## The pressure at which TaNb3N4 (C2/m) reaches a target volume per atom

At which pressure does the volume per atom of TaNb3N4 (C2/m) come to 10.534 Å³, within 0.010 Å³? Calculations with PBEsol in VASP are used to answer this. Calculations are available only at the following settings: 0, 2.5, 5 and 10 GPa.

The first run, at 2.5 GPa, gives 10.451 Å³.

The next run uses 0 GPa and gives 10.530 Å³. This choice follows from the value so far being too low, since pressure lowers the volume per atom. The result agrees with the target of 10.534 Å³ within the tolerance, so the search stops here.